At what strain along [001] under uniaxial stress does the density of Ba3SnO (Pm-3m) equal 5.585 g/cm³ to within 0.009 g/cm³? This is determined by r2SCAN calculations in VASP. Only the settings -3, -1.5, 0, +1.5 and +3 % can be computed.

At 0 % the calculation yields 5.562 g/cm³. The setting -3 % is chosen next, since the value so far is too low and stretching a crystal usually lowers its density. The calculation at -3 % gives 5.649 g/cm³. With the target enclosed between the values at -3 % and 0 %, the next setting is -1.5 %, which lies between them. It yields 5.605 g/cm³. Settings -1.5 % and 0 % are adjacent, and the target 5.585 g/cm³ falls between their results. Neither lies within the tolerance. Closest setting: -1.5 %, with 5.605 g/cm³. Estimated setting for the target, by linear interpolation: about -0.8 %.

The following table lists each run described above, in the order performed.

| strain (%) | density (g/cm³) |
|---|---|
| 0 | 5.562 |
| -3 | 5.649 |
| -1.5 | 5.605 |